Results of the electronic permittivity search over crystals of space group R3c

To find which of 12 crystals of space group R3c reaches an electronic permittivity of 5.8 (within 0.2), I calculated candidates one after the other using PBEsol in VASP.

The table below collects the band gap of the candidates from earlier calculations.

```
candidate,band gap (eV)
SrTiO3,2.05
TiZnO3,2.84
HfCdO3,2.42
AlBiO3,2.79
CdTiO3,2.47
HfZnO3,3.54
AlInS3,1.59
MgTiO3,3.42
ScInO3,2.82
Au3AsS3,1.17
ZnSiO3,3.67
CsGeF3,4.10
```

To choose, I relied on what earlier results show for crystals of space group R3c: where the band gap is larger, the electronic permittivity is mostly lower.

1. I started with ScInO3, which gave 4.8.
2. The value was below the target. Going to a smaller band gap meant CdTiO3, at 2.47 eV, which gave 6.5.
3. The last two results, joined by a straight line, point to a band gap of about 2.61 eV. Among those left, AlBiO3 is closest with 2.79 eV. Its result was 6.2.

Unfortunately, the search ended without finding it. What the results and the search rule point to is a band gap between 2.79 eV and 2.82 eV, and there is no untested candidate left in that range. The closest value was that of AlBiO3, at 6.2.